Among 11 crystals that contain tin, which reaches a volume per atom of 23.6 Å³ to within 0.9 Å³? CP2K calculations with PBE, one candidate at a time, will tell.

The mean atomic mass of each candidate, known beforehand, is listed below.

| candidate | structure | mean atomic mass (u) |
|---|---|---|
| Hf4SnO10 | C2/m | 66.18 |
| Os4GeSn3 | R3 | 148.71 |
| SnSiO4 | P2 | 35.13 |
| ZrHf2Sn3N8 | C2/m | 65.46 |
| SiSnPbC | Cm | 91.50 |
| Si20Ge2SnPb | P1 | 43.04 |
| SiSn2Pb | R3m | 118.18 |
| Cs2SnI6 | Fm-3m | 127.33 |
| CdSnTeSe | Cm | 109.42 |
| Ni2AgSn | F-43m | 85.99 |
| Si7SnC8 | F-43m | 25.71 |

The mean atomic mass serves as a guide here, since earlier results for crystals that contain tin show that a higher mean atomic mass mostly comes with a larger volume per atom.

The calculation for Si20Ge2SnPb, the first candidate, yields 21.9 Å³. The result is below the target. We move to a higher mean atomic mass and take ZrHf2Sn3N8 (65.46 u), which gives 13.7 Å³. With ZrHf2Sn3N8 the result moved the wrong way, which shows that the mean atomic mass does not account for everything. Since that is too low, SiSnPbC, with a higher mean atomic mass of 91.50 u, is next. Result: 23.2 Å³. The crystal fits the target 23.6 Å³. The search is finished.